# Target band gap of Si2GeO6 (C222): determination of the strain along [010] under uniaxial stress

Calculations with revPBE in GPAW 26.7.0 determine the strain along [010] under uniaxial stress at which the band gap of Si2GeO6 (C222) comes to 4.787 eV, within 0.005 eV. Geometries come from a prior relaxation with PBEsol. The accessible settings are limited to 0, +1, +2 and +3 %.

Starting at 0 % gives 4.801 eV. The first run used an extreme setting and gave a value that is too high, which leaves settings on one side only. The next is +1 %, giving 4.778 eV. No setting meets the tolerance. The target 4.787 eV lies between the results for 0 % and +1 %, but neither is close enough. The nearest is +1 %, with 4.778 eV. Linear interpolation reaches the target at about +0.6 %.